We search 9 crystals that contain boron for an effective hole mass of 0.183 mₑ within 0.020 mₑ, calculating each candidate separately with WC in SIESTA. All structures use geometries that r2SCAN relaxed beforehand. The following table lists the band gap for each candidate, taken from earlier calculations.

| candidate | structure | band gap (eV) |
|---|---|---|
| B3SbAs2 | Imm2 | 0.9 |
| Al2InB3As6 | Cm | 0.3 |
| Al5BN6 | R3 | 4.6 |
| B3As2P | Imm2 | 1.2 |
| Al2InB3SbAs5 | Cm | 0.5 |
| Sc5BN6 | R32 | 1.6 |
| Al2BN3 | P3m1 | 4.4 |
| Al3GaB2N6 | P3m1 | 3.7 |
| Sc2BN3 | P3m1 | 1.8 |

Among crystals that contain boron, a larger band gap mostly goes with a larger effective hole mass, according to earlier results. The search uses this to pick candidates. The first candidate is Al2BN3, with an effective hole mass of 0.813 mₑ. The result exceeds the target. We pick Sc2BN3, with a smaller band gap of 1.8 eV, and obtain 1.833 mₑ. The result for Sc2BN3 moves away from the target, against the rule of thumb, so the band gap is not all that counts. To bring the value down, the next candidate is Al2InB3As6, with a smaller band gap of 0.3 eV. It gives 0.174 mₑ. This is the crystal the search looks for, so the search stops.